The aim of this numerical experiment is to find, among 13 crystals that contain indium, one whose effective hole mass is 3.04 mₑ within 0.05 mₑ. The effective hole mass is calculated with WC in FLEUR MaX-R8.1, one candidate at a time. The geometries entering the calculations had been obtained earlier by relaxation with PBEsol.

Earlier calculations provide the band gap for every candidate, and these values are collected in the table below.

| candidate | structure | band gap (eV) |
|---|---|---|
| Ga2InP3 | P3m1 | 0.90 |
| InF3 | R-3c | 4.26 |
| RbInTe2 | I4/mcm | 1.01 |
| Al2GaInO6 | P-3m1 | 2.62 |
| LuSc2InN4 | P2/m | 0.63 |
| ScGaInN3 | Imm2 | 1.08 |
| Sc3InN4 | Cmmm | 0.71 |
| Sc6GaInN8 | C2/m | 0.59 |
| YSc4InN6 | Cm | 0.47 |
| InAlSb2 | P-4m2 | 0.45 |
| GaInP2 | R3m | 0.63 |
| ScGaInN3 | P3m1 | 1.55 |
| Sc5InN6 | P2/m | 0.46 |

In earlier results for crystals that contain indium, those with a larger band gap have mostly shown a larger effective hole mass too, and the selection of candidates relies on this.

We begin with Sc5InN6, and the calculation gives 0.44 mₑ.

To raise the value toward the target, a crystal with a larger band gap is chosen next: InF3, at 4.26 eV, which gives 3.02 mₑ.

This lies within the tolerance around the target of 3.04 mₑ, so this crystal is the one sought, found after two runs.